I searched for the biaxial strain in the (0001) plane at which the static permittivity of LiAlO2 (R-3m) is 12.0, give or take 0.2, using PBEsol in VASP 6.6.1. Keep in mind that the calculations can only be done at -2.4, -1.2, 0, +1.2 and +2.4 %.

The first run, at −1.2 %, gave 10.6.

It came out too low. To find out which way to go, I ran +1.2 % as well and got 12.1. That was close enough, so the search ended after two runs.